At what biaxial strain in the (0001) plane is the maximum zone-centre phonon frequency without LO shift of Si5Sn (P3m1) equal to 472.4 cm⁻¹, within 0.9 cm⁻¹? GFN1-xTB calculations in tblite give the answer. Runs are possible only at the following settings: -2.4, -1.2, 0, +1.2 and +2.4 %.

The search starts at 0 %, with a result of 467.6 cm⁻¹. The value is below the target. With one run the direction is unknown, so a second run follows at -1.2 %. It gives 471.9 cm⁻¹. That result is close enough to 472.4 cm⁻¹. The search stops after two runs.